# Finding the share of N replaced by C that gives TaNbN2 (Pm) the wanted lattice parameter b

The aim here is to find the share of N replaced by C at which TaNbN2 (Pm) has a lattice parameter b of 2.9575 Å, within 0.0050 Å. The calculations use r2SCAN in VASP. We only have calculations at 0, 16.7, 66.7, 83.3 and 100 %, so those are the settings to choose from.

A first calculation at 83.3 % comes out at 2.9950 Å.
The target is lower than that, but one point isn't enough to know which way to go. A run at 16.7 % gives 2.9163 Å.
Going by a straight line through the last two runs, the target should be at about 52 %. Running at the nearest setting, 66.7 %, gives 2.9566 Å.
That result is within the tolerance, which ends the search.

The table below lists every run from the text above, from first to last.

```json
[
  {"share replaced (%)": 83.3, "b (Å)": 2.9950},
  {"share replaced (%)": 16.7, "b (Å)": 2.9163},
  {"share replaced (%)": 66.7, "b (Å)": 2.9566}
]
```